Goal: among 11 crystals that contain sodium, find one with a band gap of 6.868 eV within 0.200 eV. The band gap is computed with PBE in CP2K 2026.2 for one candidate after another. Before these calculations, all structures had been relaxed with PBEsol.

I start from the mean atomic mass, which is available for all candidates:

| candidate | structure | mean atomic mass (u) |
|---|---|---|
| Na2MoSnO6 | R-3 | 35.7 |
| NaLiS2 | P-3m1 | 23.5 |
| KNaTeO3 | P3 | 39.6 |
| Na2La2Ti3O10 | I4/mmm | 36.9 |
| NaAg2PS4 | I-42m | 49.7 |
| NaLiAl2O4 | C2/m | 18.5 |
| NaTlPb2I6 | P4/mmm | 140.3 |
| Na3Ag2 | P4/mmm | 56.9 |
| NaSr2ClO6 | Fm-3m | 33.0 |
| Na5Li3F8 | I4/mmm | 18.0 |
| Na2ScAuF6 | Fm-3m | 40.2 |

Earlier results for crystals that contain sodium show that those with a higher mean atomic mass mostly have a smaller band gap. This relation guides the choice among the candidates.

1. The first candidate is NaSr2ClO6, with a band gap of 1.095 eV.
2. Below the target, so next comes Na5Li3F8, whose mean atomic mass is lower at 18.0 u. It gives 6.893 eV.

This crystal meets the criterion, so I stopped after two runs.